### Search among crystals that contain sulfur by Debye temperature

This section searches 11 crystals that contain sulfur for one with a Debye temperature of 232.9 K, within 4.0 K, calculating one candidate at a time with PET-OMat-S+D3(BJ) in UPET.

Below, each candidate appears with its known mean atomic mass.

```json
[
  {"candidate": "Cu3SbS3 (R3c)", "mean atomic mass (u)": 58.37},
  {"candidate": "In3BiS6 (P2_1/m)", "mean atomic mass (u)": 74.58},
  {"candidate": "Cd3HgTe3S (R3m)", "mean atomic mass (u)": 119.08},
  {"candidate": "Zn4Be2Cd3Hg3S12 (Cm)", "mean atomic mass (u)": 66.80},
  {"candidate": "Zn4Te2SeS (P-42m)", "mean atomic mass (u)": 78.47},
  {"candidate": "Cu2S (antifluorite)", "mean atomic mass (u)": 53.05},
  {"candidate": "HgS (zinc blende)", "mean atomic mass (u)": 116.33},
  {"candidate": "CdS (wurtzite)", "mean atomic mass (u)": 72.23},
  {"candidate": "Hg2SeS (Cc)", "mean atomic mass (u)": 128.05},
  {"candidate": "Cd6TeS5 (P31m)", "mean atomic mass (u)": 80.20},
  {"candidate": "CdHgS2 (P3m1)", "mean atomic mass (u)": 94.28}
]
```

For crystals that contain sulfur, earlier results point to a trend: a higher mean atomic mass mostly comes with a lower Debye temperature. The choice of candidates follows it.

The search begins with Cd3HgTe3S, which gives 151.8 K. The next candidate, CdS, has a lower mean atomic mass (72.23 u), as the last result was too low. It gives 209.1 K. With the value below the target, Cu3SbS3 is tried next for its lower mean atomic mass of 58.37 u. The result is 232.7 K. That is close enough to 232.9 K, so the search stops after three runs.